### Identifying a crystal with a given formation energy among crystals of space group P-62m

Using PBE+D3(BJ) in Quantum ESPRESSO, we calculated the formation energy for one candidate at a time in order to find which of 11 crystals of space group P-62m reaches 0.5125 eV/atom within 0.0600 eV/atom.

The table below gives the volume per atom of every candidate as known from previous calculations.

| candidate | volume per atom (Å³) |
|---|---|
| Al2GaB3P3N3 | 14.330 |
| AlB5P6 | 16.367 |
| Al3B3SbP2N3 | 14.585 |
| Al2GaB3As3N3 | 15.380 |
| AlB5As6 | 18.652 |
| Ba2H3NO6 | 13.387 |
| AlGa2B3As3N3 | 15.622 |
| AlB5Sb6 | 22.867 |
| AlGa2B3P3N3 | 14.566 |
| AlB5N6 | 9.531 |
| Al3B3Sb2PN3 | 15.330 |

The selection relied on a trend seen in earlier results for crystals of space group P-62m, in which a larger volume per atom usually accompanies a higher formation energy.

1. Al2GaB3As3N3 was calculated first, with a formation energy of -0.0659 eV/atom.
2. To raise the value, a candidate with a larger volume per atom was selected. AlB5As6, with 18.652 Å³, gave 0.4889 eV/atom.

As the value lies within the tolerance, this is the crystal sought, found after two runs.